### Finding the pressure that gives HgF2 (fluorite) a chosen effective hole mass

Which pressure gives HgF2 (fluorite) an effective hole mass of 2.41 mₑ, within 0.02 mₑ? Calculations with TPSS, carried out in Quantum ESPRESSO, settle this. The atomic positions and cell shapes had been optimised with r2SCAN in advance. The accessible settings are limited to 0, 1.5, 3 and 6 GPa.

At 0 GPa, the first calculation gives 2.52 mₑ.

The first run used an extreme setting, and its value was too high. Only settings on one side therefore remain. The next run uses 1.5 GPa. It gives 2.44 mₑ.

The direction was correct, but the step was too short. The search continues at 3 GPa, which yields 2.36 mₑ.

A linear interpolation between the results for 1.5 GPa and 3 GPa reaches the target of 2.41 mₑ at about 2.1 GPa. That point lies between two available settings. Neither of them meets the tolerance. The closest result is 2.44 mₑ, for 1.5 GPa.

All runs discussed so far are collected in the following table, in the order of their execution.

```json
[
  {"pressure (GPa)": 0, "hole mass (mₑ)": 2.52},
  {"pressure (GPa)": 1.5, "hole mass (mₑ)": 2.44},
  {"pressure (GPa)": 3, "hole mass (mₑ)": 2.36}
]
```